Finding the right share of Ta replaced by V for a target Debye temperature in TaN (WC type)

At which share of Ta replaced by V does the Debye temperature of TaN (WC type) come to 623.3 K, within 20.0 K? I tried to answer this with r2SCAN calculations in the unnamed plane-wave code. I could only run the calculations at 0, 33.3, 66.7 and 100 %, so the answer has to come from those settings.

I started at 33.3 % and got 682.5 K.

Since the value is too high and one run cannot show the direction, I added a run at 66.7 %. It gives 802.4 K.

Since that went the wrong way, I switched to 0 % on the other side, which gives 618.7 K.

That result lies within the tolerance, so three runs were all it took.